The task: among 13 point defects in crystals that contain cadmium, find one with a defect formation energy of 4.39 eV, give or take 0.10 eV. Each candidate is calculated separately with PBEsol, using VASP. Earlier calculations give the maximum shift of a host atom for each candidate, as listed here.

| candidate | crystal structure | defect | max. shift of a host atom (Å) |
|---|---|---|---|
| ZnCdSnO4 | Imma | O vacancy (next to 2 Cd, 1 Sn and 1 Zn), cell of 27 atoms | 0.423 |
| Zn2BeCd3S6 | P3m1 | Xe interstitial, cell of 37 atoms | 2.214 |
| Cd2AsI | R3m | As-on-I antisite, cell of 28 atoms | 0.579 |
| Cd4Se3S | P3m1 | Cd vacancy (site 3 of 4), cell of 31 atoms | 0.299 |
| Cd2HgS3 | P3m1 | Hg-on-Cd antisite (site 2 of 2), cell of 24 atoms | 0.020 |
| MgZn2Cd3Te6 | P3m1 | Zn vacancy (site 2 of 2), cell of 35 atoms | 0.439 |
| ZnCdHgS3 | P3m1 | F interstitial, cell of 25 atoms | 0.111 |
| Mg2ZnCdO4 | Pm | Cd interstitial, cell of 33 atoms | 1.720 |
| MgCd5Se3S3 | Pm | S vacancy (site 3 of 3), cell of 23 atoms | 0.684 |
| BeCd3Se2S2 | P3m1 | S vacancy (next to 4 Cd), cell of 31 atoms | 0.593 |
| ZnCdO2 | P3m1 | Cd-on-Zn antisite (site 2 of 2), cell of 32 atoms | 0.174 |
| MgZn2Cd2S5 | R3m | Zn-on-Cd antisite (site 2 of 2), cell of 30 atoms | 0.164 |
| Zn2Cd2Se3S | Pm | Se vacancy (site 3 of 3), cell of 31 atoms | 0.959 |

This trend holds for point defects in crystals that contain cadmium in earlier results: a larger maximum shift of a host atom mostly comes with a higher defect formation energy. It helps us decide which candidate to try. We start with the F interstitial in ZnCdHgS3, which gives -1.22 eV. Being below the target, the result points to a larger maximum shift of a host atom. For the Xe interstitial in Zn2BeCd3S6 (maximum shift of a host atom 2.214 Å), the calculation gave 4.40 eV. This crystal fits the target, and the search is done.